PBEsol calculations in Quantum ESPRESSO are used to find at which biaxial strain in the (0001) plane the in-plane stress of HfW3Mo2N6 (P-3m1) equals -7.40 GPa, within 1.00 GPa. The accessible settings are limited to -2, -1, +1 and +2 %, and no intermediate values can be run.

Starting at +1 %, the result is 6.59 GPa. Because more stretching needs more tensile stress, a value that is too high indicates which side to search next. The choice is -2 %, giving -14.99 GPa. The last two runs, joined by a straight line, put the target near -0.9 %. -1 % is the closest available setting and gives -7.20 GPa. This is within the tolerance of the target, and the search ends.

In order of execution, the runs discussed so far are summarized below.

```
strain (%)  in-plane stress (GPa)
1                            6.59
-2                         -14.99
-1                          -7.20
```